Search among crystals that contain scandium for a given band gap

Target: a band gap of 3.622 eV, within 0.200 eV, among 14 crystals that contain scandium. Each candidate is calculated in turn with r2SCAN in GPAW 26.7.0.

The table lists the formation energy of the candidates, taken from earlier calculations.

| candidate | structure | formation energy (eV/atom) |
|---|---|---|
| KScSiO4 | P6_3 | −3.06 |
| LuScSi2O7 | C2/c | −3.41 |
| YSc2As3 | P4/mmm | −1.66 |
| Sc2TiGeO7 | Cm | −3.16 |
| ScAl2B5P8 | Cm | −0.27 |
| Sc2Ti2O7 | Fd-3m | −3.48 |
| Sc2GaInS6 | P-6m2 | −1.34 |
| Cs3ScBr6 | Fm-3m | −2.14 |
| ScTi2AgO6 | I-42m | −2.82 |
| ScAlO3 | R-3 | −3.50 |
| Sc2Al3InN6 | Amm2 | −1.25 |
| Y6ScBN8 | P2/m | −1.40 |
| ScB3N4 | P-43m | −0.73 |
| MgSc2HfO6 | Imm2 | −3.47 |

In crystals that contain scandium, earlier results link a higher formation energy mostly to a smaller band gap. This trend guides which candidate comes next.

The first candidate is ScB3N4, with a band gap of 3.355 eV.

The result is too low. Next is Sc2Al3InN6, whose formation energy is lower (−1.25 eV/atom), giving 2.011 eV.

The result for Sc2Al3InN6 moved away from the target, against the rule of thumb, so the formation energy does not decide alone. The search continues. Since the value falls short of the target, Cs3ScBr6 follows, with a lower formation energy (−2.14 eV/atom) and a result of 3.807 eV.

This is within tolerance of the target, 3.622 eV, so this crystal is the one sought. The search took three runs.